Which of 9 crystals that contain gallium has a formation energy within 0.0200 eV/atom of -0.4269 eV/atom? Candidates are calculated one by one with PET-MAD-S 1.6+D3(BJ) in UPET 0.3.1.

Earlier calculations provide the mean nearest-neighbour distance of all candidates. They are collected in the table below.

```
candidate      structure  mean nearest-neighbour distance (Å)
Al2GaP3             P3m1                               2.3539
Ga2InP3             P3m1                               2.3912
AlGa3In4N8            Pm                               1.9869
Ga6Cu2As3PTe4       Fmm2                               2.4639
Ga6Sb2As3P          Pmm2                               2.4785
Ga3SbAsP            Imm2                               2.4494
YGaP2               P3m1                               2.4497
AlGaInSb3           P3m1                               2.6759
Al10GaBN12            P1                               1.8164
```

For crystals that contain gallium, earlier results link a larger mean nearest-neighbour distance with a higher formation energy in most cases. Candidates are picked on that basis.

The first calculation, for Ga3SbAsP, yields a formation energy of -0.3471 eV/atom. Above target. Next is Ga2InP3, chosen for its smaller mean nearest-neighbour distance (2.3912 Å), with the result -0.4242 eV/atom. This crystal meets the target, which ends the search.